For Ni4Pd (R-3m), the share of Pd replaced by Pt was sought at which the mean nearest-neighbour distance equalled 2.5024 Å to within 0.0006 Å. The runs used EAM in LAMMPS 22 Jul 2025. Runs were possible only at the following settings: 0, 33.3, 66.7 and 100 %.

A first calculation was made at 33.3 %. The result was 2.4974 Å. As the value fell short of the target and one run could not show the direction, a second run was made at 66.7 %. It returned 2.4929 Å. The previous step moved away from the target, so the search turned to 0 %, on the other side. This gave 2.5023 Å. This met the tolerance, and no further runs were needed. In total, three runs were made.